The biaxial strain in the (110) plane is sought at which BaYAs (I4/mmm) has a strain normal to the plane of -0.7 % (tolerance 0.1 %). Runs are done with PBE in VASP. Only -2, -1, +1 and +2 % are available as settings for the runs.

At -2 %, the first calculation yields 1.0 %. Status: the value is too high. It is known that a crystal that is stretched in a plane usually gets thinner across it. Setting -1 % lies on the side this indicates, and its result is 0.5 %. The last two runs, joined by a straight line, point to roughly +1.4 %. Run at +1 %: -0.4 %. Fitting a straight line to the last two results puts the target near +1.7 %. A run at +2 %, the nearest available setting, yields -0.7 %. This is within tolerance of the target, and the search ends.